Search over volume per atom for a chosen pressure of Cd (fcc)

Target: a pressure of -1.4 GPa for Cd (fcc), within 0.2 GPa. Setting varied: volume per atom. Each run is calculated with r2SCAN in VASP. Runs are available only at the following settings: 19.146, 20.358, 20.887, 21.718, 21.757, 22.5, 22.627 and 24.368 Å³.

The initial run is made at 24.368 Å³ and gives -4.4 GPa. It is known that a smaller volume means a higher pressure. As the value so far is too low, 22.5 Å³ is the appropriate next setting. It yields -1.3 GPa. The result matches the target -1.4 GPa within the tolerance, so no further runs are needed. Between the runs, interpolation gives about 22.5603 Å³ for exactly -1.4 GPa.